Problem: for ZnS (zinc blende), which biaxial strain in the (110) plane brings the volume per atom to 19.519 Å³ within 0.030 Å³? Each trial is a Stillinger-Weber calculation in LAMMPS. We may compute the crystal at -1.5, -0.75, 0, +0.75 and +1.5 % and at no other setting.

Run 1, at -0.75 %, gives 19.633 Å³. With the value too high and given that stretching a crystal usually gives it more volume, the search moves to -1.5 %. Result: 19.517 Å³. Close enough to 19.519 Å³, within the tolerance. Done. By interpolating between runs, the value 19.519 Å³ itself falls at about -1.487 %.